### Matching a target density within crystals of space group Pm-3n

Aim: find which of 10 crystals of space group Pm-3n has a density of 6.67 g/cm³, within 0.40 g/cm³. The density is calculated with r2SCAN-L in VASP, one candidate at a time. Known mean atomic mass of the candidates:

\begin{tabular}{lr}
\hline
candidate & mean atomic mass (u) \\
\hline
Cr3Rh & 65 \\
Zr3Sn & 98 \\
Mo3Sn & 102 \\
Ta3Pd & 162 \\
Cr3Si & 46 \\
Nb3Pt & 118 \\
Ta & 181 \\
V & 51 \\
Ta3Rh & 161 \\
Re3Sn & 169 \\
\hline
\end{tabular}

Earlier data on crystals of space group Pm-3n: mean atomic mass and density mostly rise together. So a higher mean atomic mass points to a higher density. This guides the selection.

Run 1 is for Re3Sn. It gives 17.37 g/cm³. Above the target. Next candidate: Cr3Si, with a lower mean atomic mass of 46 u. Result: 6.81 g/cm³. This crystal meets the target. The search is complete.